# Target band gap among crystals of space group I-4

We screen 13 crystals of space group I-4 for a band gap of 2.185 eV, within 0.100 eV, calculating one candidate after another with LDA in GPAW. Structural relaxation preceded these calculations and was done with PBEsol.

The candidates, with their known mean atomic mass:

```
candidate,mean atomic mass (u)
Tl2CuAgS4,88.55
LiSiBO4,15.69
LiSiBS4,24.87
CdCu2GeTe4,102.82
MgAg2SiS4,49.55
Mg5Te4Se,71.09
Li3TlH8N4,18.08
SiC5N8,14.30
HfC5N8,25.04
ZrHfTi2O8,41.12
LiSiBSe4,51.67
MgGaInTe4,102.75
KLi3H8N4,7.75
```

For crystals of space group I-4, earlier results show that a higher mean atomic mass mostly goes with a smaller band gap, and the choice of candidates follows this. We start with Tl2CuAgS4, which gives 0.000 eV. Too low, so we move to a lower mean atomic mass: ZrHfTi2O8, with 41.12 u, gives 3.137 eV. The last two results, joined by a straight line, point to a mean atomic mass of about 55.51 u. The nearest candidate left is LiSiBSe4 (51.67 u), which gives 2.651 eV. By a straight line through the two latest results, the target lies near a mean atomic mass of 61.79 u. Mg5Te4Se, at 71.09 u, is nearest and gives 2.183 eV. This crystal satisfies the target within tolerance and is the one sought.